Choice of strain along [1-100] under uniaxial stress for a target density of HfWN2 (P-6m2)

Target: a density of 14.78 g/cm³ for HfWN2 (P-6m2), within 0.01 g/cm³. The strain along [1-100] under uniaxial stress is varied, and each run is calculated with r2SCAN in VASP. Results can be obtained for -3, -1.5, 0, +1.5 and +3 %, but not for intermediate or other settings.

At +3 %, the first run yields 14.57 g/cm³. The result so far is too low. The search continues on the side indicated by the fact that stretching a crystal usually lowers its density, with 0 % giving 14.71 g/cm³. By linear estimate from the last two runs, the target lies at about -1.5 %. The run at -1.5 %, the nearest setting available, gives 14.78 g/cm³. The result is within tolerance, which ends the search after three runs.

All runs described above, in the order performed:

| strain (%) | density (g/cm³) |
|---|---|
| 3 | 14.57 |
| 0 | 14.71 |
| -1.5 | 14.78 |